For Ti3Rh5 (Pbam), the shear strain between [100] and [001] is varied until the mean nearest-neighbour distance comes within 0.001 Å of 2.575 Å, with each setting calculated in VASP at the PBE level. No setting other than 0, +1.12, +2.25 and +3.38 % can be used in a run.

The search is started at 0 %, where 2.579 Å is found. Because the first run was placed at the end of the available range and its value was too high, the search is restricted to the settings on one side. The next run uses +1.12 %, and 2.575 Å is obtained. This result is accepted as within the tolerance, and the search is concluded.